In this example we had 14 crystals of space group P-3m1 and wanted to find one with a mean nearest-neighbour distance of 2.3698 Å, within 0.0400 Å. We calculated the mean nearest-neighbour distance with SevenNet-l3i5 in SevenNet 0.13.0, one candidate at a time. To guide the search, we used the mean atomic mass, which was already known for all candidates. The table below gives it.

| candidate | mean atomic mass (u) |
|---|---|
| Al2Ni9Ge | 54.57 |
| Ba2SrZr3O9 | 52.00 |
| LuGa2InO6 | 52.52 |
| CoRu5 | 94.05 |
| Ge2SnTe3 | 107.80 |
| Li3Bi2PS6 | 55.18 |
| IrRu6 | 114.09 |
| LiNbO2 | 32.96 |
| Ba3ZrTi2O9 | 49.53 |
| SrHfI2 | 129.98 |
| Fe3Se2S | 59.59 |
| Mg3ZrSn2O9 | 36.37 |
| Ba3Ti2NbO9 | 49.64 |
| Co2RuSi6 | 43.05 |

Our choice was guided by earlier results for crystals of space group P-3m1. In those, a higher mean atomic mass had mostly come with a larger mean nearest-neighbour distance.

1. The first candidate was Ba3ZrTi2O9, and its mean nearest-neighbour distance came out as 2.1886 Å.
2. This was too low, so next we chose a crystal with a higher mean atomic mass: Fe3Se2S, whose mean atomic mass is 59.59 u. It gave 2.3672 Å.

The value lay within the tolerance, so this crystal was the one, and the search was complete after two runs.